We run VASP 6.6.1 with PBE at several values of the pressure until the lattice parameter a of Na4TeO5 (P-1) lies within 0.0200 Å of 5.5094 Å. The setup permits runs at 0, 4, 8, 12 and 16 GPa. No intermediate or further settings enter the calculation.

We begin with a run at 0 GPa. It gives 5.7736 Å.

The current value is too high. Since pressure usually shortens the lattice parameters, the search moves to 8 GPa, which gives 5.5856 Å.

The last two runs define a line that meets the target at roughly 11.2 GPa. We take the nearest setting, 12 GPa, and get 5.5218 Å.

The value falls within the tolerance. We stop the search.